Target for this search: a density of states near the Fermi level of 0.300 states/eV per atom, within 0.020 states/eV per atom, among 11 crystals that contain carbon. The candidates are calculated one by one with PBE in PySCF 2.15.1. The following table gives the known mean atomic mass of each candidate.

\begin{tabular}{lrr}
\hline
candidate & structure & mean atomic mass (u) \\
\hline
SiSn2C & P3m1 & 69.4 \\
Si3GeSnC3 & P3m1 & 39.0 \\
Mo3PC2 & R32 & 57.1 \\
Gd3ZnC & Pm-3m & 109.8 \\
Ge2C & P-3m1 & 52.4 \\
HfTa2C3 & P-3m1 & 96.1 \\
SnGeSiC & Pmm2 & 57.9 \\
Gd3AlC & Pm-3m & 102.1 \\
HfTa3C4 & Pm-3m & 96.2 \\
TaSiSnC & Pmm2 & 84.9 \\
Si6SnC & R3m & 37.4 \\
\hline
\end{tabular}

Among crystals that contain carbon, a higher mean atomic mass has in earlier results mostly gone with a higher density of states near the Fermi level, and the selection is made accordingly. First, SiSn2C was calculated, giving 0.140 states/eV per atom. The value lies below the target. The next calculation was for HfTa2C3, which has a higher mean atomic mass (96.1 u), and the result was 0.273 states/eV per atom. A linear estimate from the last two results placed the target at a mean atomic mass of about 101.5 u. The nearest candidate left was Gd3AlC (102.1 u), which gave 0.544 states/eV per atom. The straight line through the two latest results met the target at a mean atomic mass of about 96.7 u, and HfTa3C4, at 96.2 u, was the nearest candidate left. It gave 0.282 states/eV per atom. The result matches the target of 0.300 states/eV per atom, so this is the crystal that was looked for. The search took four runs.